We want the pressure at which GaInN2 (P6_3mc) has a band gap of 0.729 eV. A tolerance of 0.009 eV is allowed. The runs use rSCAN in VASP. Geometry: relaxed with PBEsol before the calculations shown here. The setting is limited to a fixed set. It can take 0, 2, 4, 6 and 8 GPa, and nothing in between.

At 0 GPa, the first run gives 0.619 eV.

As the first run was made at an end of the range and fell short, there is just one direction left to explore. Trying 2 GPa gives 0.662 eV.

Draw a straight line through the last two points. It hits the target near 5.1 GPa. The next run is at 6 GPa and gives 0.752 eV.

The target lies between the results at 2 GPa and 6 GPa. So the next run is at 4 GPa, between the two. It gives 0.709 eV.

Result: no setting works. 4 GPa and 6 GPa sit next to each other and bracket 0.729 eV. Neither is close enough. The nearest is 4 GPa at 0.709 eV. Interpolating linearly between them gives about 4.9 GPa.